To find the biaxial strain in the (001) plane that gives ZrO2 (P4_2/nmc) a band gap of 4.05 eV (within 0.01 eV), we ran a series of PBEsol calculations in VASP. Keep in mind that the calculations are available at -2.4, -1.6, -0.8 and 0 % and at no other settings.

The first run, at 0 %, gives 3.98 eV.

Starting from an extreme setting, the first result was too low. Settings on that side are exhausted by definition, so we move inward to -0.8 %. The result there is 4.05 eV. That meets the target within the tolerance, which ends the search after two runs.